This section determines, by calculation with rev-vdW-DF2 in VASP, the strain along [100] under uniaxial stress that gives SnPbSeS (Amm2) a band gap of 0.63 eV to within 0.01 eV. At settings other than -3, -2, -1 and 0 %, no runs could be done.

A first run is made at -3 %. It gives 0.57 eV.
At the outermost setting the first result falls short of the target. The remaining candidates all lie on one side of it, so -1 % follows, with the result 0.64 eV.
This lies within the tolerance, and the search ends after two runs.